### Which of the crystals that contain iridium has the wanted density of states near the Fermi level

The task is to find, among 13 crystals that contain iridium, one whose density of states near the Fermi level is 0.762 states/eV per atom to within 0.020 states/eV per atom. Each candidate is calculated separately with PW91 in GPAW. The crystal structures were relaxed beforehand with PBE.

The following table gives the known mean atomic mass for each candidate.

| candidate | structure | mean atomic mass (u) |
|---|---|---|
| Pt3IrSi3Ge | Pm | 117 |
| Ni3IrSi3Ge | Pm | 66 |
| TiNiIr2Si4 | Pm | 75 |
| HgIr3N | Pm-3m | 158 |
| TaIr | P4/mmm | 187 |
| NiIrSi2 | Pmc2_1 | 77 |
| MnIr3N | Pm-3m | 129 |
| VNiIr2Si4 | P4/mmm | 76 |
| LaIr2As2 | P4/nmm | 135 |
| CdIr3N | Pm-3m | 141 |
| TiIrO4 | Cmmm | 51 |
| AlCoNiIr | F-43m | 84 |
| KInIr | half-Heusler | 115 |

Earlier results for crystals that contain iridium show that those with a higher mean atomic mass mostly have a higher density of states near the Fermi level. This guides the choice.

The first candidate is Ni3IrSi3Ge, with a density of states near the Fermi level of 0.275 states/eV per atom.

The value falls short of the target, which points to a crystal with a higher mean atomic mass. CdIr3N has 141 u, and its calculation gives 0.848 states/eV per atom.

From a straight line through the two latest results, we expect the target near a mean atomic mass of 130 u. The nearest remaining candidate is MnIr3N, with 129 u, which gives 0.855 states/eV per atom.

This runs against the rule of thumb: MnIr3N takes us further from the target. Other factors besides the mean atomic mass play a part, so the search goes on. To bring the value down, we pick a crystal whose mean atomic mass is lower: KInIr, at 115 u. The result is 0.805 states/eV per atom.

The value exceeds the target, which points to a crystal with a lower mean atomic mass. AlCoNiIr has 84 u, and its calculation gives 0.768 states/eV per atom.

This is the crystal we were looking for, so the search ends here.